Target: a minimum direct gap of 1.625 eV ± 0.005 eV for Ga2SiS (I-42d). Setting varied: strain along [100] under uniaxial stress. Method: r2SCAN-L in VASP. Runs are available only at -1, 0, +1 and +2 %.

The first run, at 0 %, gives 1.597 eV. Below target. A second point at +2 % is needed to see the direction and gives 1.527 eV. From the last two runs, a straight line places the target at roughly -0.8 %, so the nearest available setting, -1 %, is run next and gives 1.623 eV. This is within the tolerance, and the search ends.